Which of 12 crystals that contain zirconium has a formation energy of -3.054 eV/atom, to within 0.100 eV/atom? To answer this, the formation energy is calculated with MACE-MPA-0 in MACE for one candidate at a time. The candidates, together with their mean nearest-neighbour distances from earlier calculations, are listed below.

| candidate | structure | mean nearest-neighbour distance (Å) |
|---|---|---|
| ScZrAg5Hg | Amm2 | 2.9671 |
| Zr10SiSb6As | P-31m | 2.8415 |
| ZrHf2NbSe8 | P-4m2 | 2.6795 |
| Zr2NiP | P2_1/m | 2.5018 |
| Ba2ZrSnO6 | P4/mmm | 2.2723 |
| Zr2HfTi3N6 | Cm | 2.1763 |
| Zr2Ti3N5 | C2/m | 2.1342 |
| ZrHfSi2O8 | Imm2 | 1.8221 |
| ZrHf2CN2 | I4/mmm | 2.2618 |
| Zr2HfTaNb4W4 | Pmm2 | 2.8561 |
| Zr2CN | P3m1 | 2.3133 |
| CaZrIr6Si4 | P6/mmm | 2.5417 |

For crystals that contain zirconium, earlier results suggest that a larger mean nearest-neighbour distance usually accompanies a higher formation energy, and the candidates are chosen with this in mind.

For Zr2CN, the first candidate, the calculation yields -1.354 eV/atom. Since the value exceeds the target, the next candidate should have a smaller mean nearest-neighbour distance. The choice falls on ZrHfSi2O8 (1.8221 Å), which gives -3.025 eV/atom. Accordingly, this is the crystal that was looked for, and no further candidates need be examined.